### A target electron affinity among films that contain sulfur

Among 13 films that contain sulfur, we search for one with an electron affinity of 4.009 eV within 0.050 eV. Candidates are computed one by one using LDA in CP2K. The structures used here come from relaxations with PBE.

The table below lists the band gap of each candidate, known from earlier calculations.

<table>
<tr><th>candidate</th><th>crystal structure</th><th>film</th><th>band gap (eV)</th></tr>
<tr><td>Zn4TeSeS2(010)</td><td>Cm</td><td>4.0 Å</td><td>2.6</td></tr>
<tr><td>La2SO6(001)</td><td>C2/c</td><td>16.1 Å</td><td>4.0</td></tr>
<tr><td>ZnCd3Se2S2(010)</td><td>Cm</td><td>4.2 Å</td><td>2.1</td></tr>
<tr><td>Pb2SeS(110)</td><td>P4mm</td><td>15.3 Å</td><td>0.7</td></tr>
<tr><td>InAgS2(11-20)</td><td>R-3m</td><td>7.6 Å</td><td>2.4</td></tr>
<tr><td>PbS(10-10)</td><td>P6_3mc</td><td>10.7 Å</td><td>0.6</td></tr>
<tr><td>Mg2Zn3SnSe3S3(10-10)</td><td>P31m</td><td>6.0 Å</td><td>1.3</td></tr>
<tr><td>Mg6Te2SeS3(10-10)</td><td>P31m</td><td>12.8 Å</td><td>2.3</td></tr>
<tr><td>MgPbSeS(11-20)</td><td>R3m</td><td>6.1 Å</td><td>0.6</td></tr>
<tr><td>Ga2SeS2(100)</td><td>Imm2</td><td>7.5 Å</td><td>2.0</td></tr>
<tr><td>AlGaS3(001)</td><td>C2/m</td><td>13.8 Å</td><td>1.2</td></tr>
<tr><td>ZnCdSeS(11-20)</td><td>P3m1</td><td>4.1 Å</td><td>2.5</td></tr>
<tr><td>Al4TeC2S(11-20)</td><td>–</td><td>7 Å, S at the surface</td><td>1.0</td></tr>
</table>

Among films that contain sulfur, a larger band gap has mostly gone with a smaller electron affinity in earlier results. The choice of candidates follows this trend.

The first candidate, La2SO6(001), gives an electron affinity of 1.083 eV. Since the value is too low, Al4TeC2S(11-20) is tried next, having a smaller band gap of 1.0 eV. It yields 4.133 eV. The linear estimate for band gap is about 1.1 eV. Of the remaining candidates, AlGaS3(001) (1.2 eV) is nearest and returns 5.263 eV. With AlGaS3(001), the rule of thumb based on band gap fails, and the result moves away from the target. The search continues. A larger band gap is needed, and ZnCdSeS(11-20) (2.5 eV) is calculated next, returning 3.768 eV. Next comes Mg6Te2SeS3(10-10), whose band gap of 2.3 eV is closest to the linear estimate of 2.3 eV. Its result is 3.929 eV. A smaller band gap is needed, and ZnCd3Se2S2(010) (2.1 eV) is calculated next, returning 3.999 eV. This identifies the crystal sought, which concludes the search.